At which share of Ga replaced by Al does the volume per atom of GaN (zinc blende) come to 11.344 Å³, within 0.050 Å³? This is determined here by calculations with PET-MAD-S 1.6, carried out in UPET 0.3.1. Only the settings 0, 37.5, 50, 75 and 100 % were available for the runs.

At 100 %, the first calculation gives a value of 10.438 Å³. The opening run sat at one end of the available settings, and the value it produced was too low. The remaining candidates all lie on one side, so 50 % comes next. Its result is 10.905 Å³. A straight line through the last two runs reaches the target at about 3 %. The nearest available setting is 0 %, which gives 11.374 Å³. This meets the target of 11.344 Å³ within the tolerance, so the search stops after three runs.